### Search among crystals of space group Cm for a given density

Goal: find one of 13 crystals of space group Cm with a density of 12.1 g/cm³, within 0.3 g/cm³. Candidates are calculated one by one with r2SCAN in GPAW 26.7.0.

Each candidate's mean atomic mass is already known. It is listed below.

```
candidate    mean atomic mass (u)
Si7Ge3Pb2                   69.07
Ta5NbN6                     90.14
HfTaSi3Ge                   86.05
Ga6Sb5As                    91.84
Ta2Nb4O15                   46.36
MgGe2SnN4                   43.04
Al3InBi3As                 112.20
VMoGe3As                    73.28
Ge3C5                       34.74
Ge5SnC6                     46.16
Al4In2As3P3                 54.60
Ta5NbN3                    115.52
Na2HgSnSe3S                 79.28
```

For crystals of space group Cm, earlier results link the two properties. Those with a higher mean atomic mass mostly have a higher density. The next candidate is chosen on this basis. The search begins with MgGe2SnN4, which gives 5.3 g/cm³. The result is below the target. Next is Ga6Sb5As, whose mean atomic mass is higher, at 91.84 u. It gives 5.5 g/cm³. This is too low. So a crystal with a higher mean atomic mass is next: Ta5NbN3, with 115.52 u. It gives 14.4 g/cm³. A linear estimate from the last two results gives a mean atomic mass of about 109.40 u. The closest remaining candidate is Al3InBi3As, at 112.20 u. The result is 6.0 g/cm³. The search ends without a match. Based on the results so far and the search rule, the wanted crystal should have a mean atomic mass between 112.20 u and 115.52 u. No untried candidate has a mean atomic mass in that range. The closest result was for Ta5NbN3, with 14.4 g/cm³.